Among 16 crystals of space group P3m1 that contain carbon, we want one whose maximum zone-centre phonon frequency without LO shift comes to 703.73 cm⁻¹, within 10.00 cm⁻¹. Calculations run one candidate at a time with PET-OMAD-S in UPET.

The following table gives the known mean atomic mass of each candidate.

| candidate | mean atomic mass (u) |
|---|---|
| HfTi2SiC4 | 43.79 |
| Si4Ge2SnC3 | 41.23 |
| GePb4C | 152.24 |
| TaGeSnC | 96.08 |
| HfTaNb2C2 | 94.88 |
| Zr2TaC2N | 66.90 |
| Zr2HfCN2 | 66.83 |
| ZrVWC3 | 60.34 |
| ZrSi2Ge2C | 50.78 |
| NbSi3C4 | 28.15 |
| Ge4PbC3 | 66.72 |
| Si7Ge4PbC4 | 46.40 |
| TaV2WCN3 | 65.09 |
| ZrNbWC3 | 67.33 |
| Si5Ge4Sn3C4 | 52.19 |
| Si7SnC8 | 25.71 |

Earlier results for crystals of space group P3m1 that contain carbon show that those with a higher mean atomic mass mostly have a lower maximum zone-centre phonon frequency without LO shift, which helps choose where to look next.

The search begins with ZrSi2Ge2C. Its maximum zone-centre phonon frequency without LO shift is 723.70 cm⁻¹. The value lies above the target, and ZrVWC3, whose mean atomic mass of 60.34 u is higher, is tried next. The result is 700.03 cm⁻¹. So this is the one, and no further candidates need checking.